The volume per atom of PdRuSi2 (P2_1/m) depends on the biaxial strain in the (001) plane. Target: 14.44 Å³, tolerance 0.03 Å³. Each run is a PBE calculation in VASP 6.6.1. Runs are possible at -1, 0, +1 and +2 % only.

Start at 0 %. Result: 14.27 Å³. It is known that stretching a crystal usually gives it more volume. The value is too low, so +2 % is the next setting. It gives 14.62 Å³. A linear estimate puts the target near +1.0 %. The run at +1 %, the nearest available, gives 14.44 Å³. This falls within the tolerance, and the search is done.